### Selecting among crystals that contain nitrogen by band gap

Among 10 crystals that contain nitrogen, we seek one whose band gap is 1.247 eV within 0.100 eV, calculating candidates one by one with HSE06 in VASP 6.6.1. The crystal structures had been relaxed beforehand with PBE.

Each candidate comes with a known mean atomic mass, listed here.

```
candidate          mean atomic mass (u)
ZrTiN2 (P4/mmm)                      42
Sc2InN3 (I4/mmm)                     41
ScAl2N3 (P-3m1)                      23
TaN (rock salt)                      97
InAlN2 (Pmn2_1)                      42
Hf3TiN4 (Pm-3m)                      80
AlGaBN3 (P3m1)                       25
HfTiN2 (P4/mmm)                      64
ScInN2 (Pna2_1)                      47
Y9Sc2InN12 (C2/m)                    49
```

For crystals that contain nitrogen, earlier results link a higher mean atomic mass with a smaller band gap in most cases, which indicates where to look next.

ScAl2N3 comes first and gives 3.248 eV.

This is too high, so a crystal with a higher mean atomic mass is next: Y9Sc2InN12, with 49 u. It gives 1.466 eV.

A value that is too high calls for a higher mean atomic mass, so HfTiN2, whose mean atomic mass is 64 u, is calculated next, giving 0.000 eV.

At this point the search is closed without a result. Its guiding rule and the values obtained so far require mean atomic mass between 49 u and 64 u. The untried candidates all lie outside this window. The nearest computed value was Y9Sc2InN12's, at 1.466 eV.